Among 12 crystals that contain germanium, which one has a minimum direct gap of 0.5 eV, within 0.1 eV? I find out with PBEsol calculations in Quantum ESPRESSO, one crystal at a time.

From earlier calculations I already know the formation energy of every candidate:

| candidate | formation energy (eV/atom) |
|---|---|
| HfSi2GeO8 (I-4m2) | -2.592 |
| Li2TiGeO5 (P4/nmm) | -2.407 |
| Ti2SiGeO8 (Imm2) | -2.645 |
| Ti3GeO8 (C2) | -2.692 |
| Ti5Pt5Si2Ge3 (R3m) | -0.932 |
| Zr4NiPt3Ge4 (R3m) | -0.969 |
| ZrGeO3 (Pnma) | -2.413 |
| GeSn3O8 (I-42m) | -1.629 |
| Ge3Sn3N8 (Imm2) | 0.031 |
| ZrTiGe2O6 (I4mm) | -2.272 |
| Zr2GePbO6 (P4/mmm) | -2.305 |
| Nb2GeO6 (P-3m1) | -2.207 |

Among crystals that contain germanium, earlier results show that a higher formation energy mostly comes with a smaller minimum direct gap. So I use the formation energy to decide which candidate to try.

For Ti2SiGeO8, the first candidate, I get a minimum direct gap of 1.4 eV. I need a lower value, so I go to a crystal with a higher formation energy. For GeSn3O8, with -1.629 eV/atom, I get 1.1 eV. This is too high, so I take a crystal with a higher formation energy next: Zr4NiPt3Ge4, whose formation energy is -0.969 eV/atom. It gives 1.3 eV. The result for Zr4NiPt3Ge4 moved away from the target, against the rule of thumb, so formation energy is not all that counts. I continue the search. I need a lower value, so I go to a crystal with a higher formation energy. For Ge3Sn3N8, with 0.031 eV/atom, I get 0.5 eV. So this crystal is the one I wanted, and I stop here.